Our task is to find, among 10 crystals of three elements, a crystal whose longitudinal speed of sound is 6.9 km/s, within 0.1 km/s. Each candidate is calculated in turn with MACE-MPA-0, using MACE.

Below is the volume per atom of each candidate, taken from earlier calculations.

```
candidate,volume per atom (Å³)
YMgGe (Cmcm),22.515
Zr2HfN3 (I4/mmm),12.056
In2Cu2O5 (P6_3/mmc),13.163
Li6FeCl8 (Fm-3m),18.539
HfVC (P3m1),13.489
MnGaCo2 (Heusler),11.839
CoNi3B2 (C2),8.774
AlGaRu2 (P4/mmm),13.815
B2PN (P3m1),9.065
FeAgAs (P4/nmm),15.432
```

To choose the next candidate, we use a trend seen in earlier results for crystals of three elements: where the volume per atom is larger, the longitudinal speed of sound is mostly lower. Our first candidate, HfVC, has a longitudinal speed of sound of 4.9 km/s. We fall short of the target, so the next candidate is CoNi3B2, with a smaller volume per atom of 8.774 Å³. Its result is 6.9 km/s. That is close enough to the target of 6.9 km/s, so this crystal is our answer.